Take GaAlN2 (Cm). We change its biaxial strain in the (001) plane until the minimum direct gap is 2.94 eV, within 0.02 eV. The calculations are BLYP, done in SIESTA. All structures had already been relaxed with PBE. The values here were calculated on those structures. There are runs at -1.2, 0, +1.2 and +2.4 %. Those are the only settings we can use.

First try: +2.4 %. That gives 2.61 eV.

At the extreme setting used first, the computed value is too low. The remaining settings lie on a single side, and 0 % is taken next. It gives 2.93 eV. That result falls inside the tolerance. The search ends here, with two runs in total.